Among 12 crystals of three elements, I want the one whose bulk modulus comes to 101.76 GPa within 5.00 GPa. The bulk modulus is calculated with LAK in VASP 6.6.1, candidate by candidate.

Table of volume per atom for the candidates, taken from earlier calculations:

```
candidate	volume per atom (Å³)
Sc3InN4 (Pm-3m)	12.0
Ca2TeSe (P4/mmm)	30.2
Al3Sb2As (P3m1)	28.3
RbAlO2 (Fd-3m)	16.2
Al4AsP3 (P-43m)	21.4
Al4As3P (Pmm2)	22.8
YGaN2 (P-4m2)	15.1
SrHfSe3 (cubic perovskite)	28.7
SrSnO3 (cubic perovskite)	13.6
YNbO4 (Cmmm)	13.5
Ba4TeSe3 (Pm-3m)	39.9
BaHF (half-Heusler)	20.9
```

Earlier results for crystals of three elements show that those with a larger volume per atom mostly have a lower bulk modulus. I use this to choose the next candidate. First candidate: YNbO4. Its bulk modulus comes out as 180.34 GPa. Too high. I switch to a larger volume per atom, choosing Al4As3P at 22.8 Å³: 77.36 GPa. Taking the last two results as a straight line, the target lies at a volume per atom near 20.6 Å³, so I calculate BaHF (20.9 Å³) next: 45.80 GPa. For BaHF the value went the wrong way despite its volume per atom, so the rule of thumb does not hold every time. The search continues. Since the value is too low, I pick SrSnO3, whose volume per atom is smaller at 13.6 Å³. Result: 167.63 GPa. A straight line through the last two results puts the target at a volume per atom of about 17.5 Å³. Of the candidates left, RbAlO2 is nearest (16.2 Å³), and it gives 103.16 GPa. This is the crystal sought. Search finished after five runs.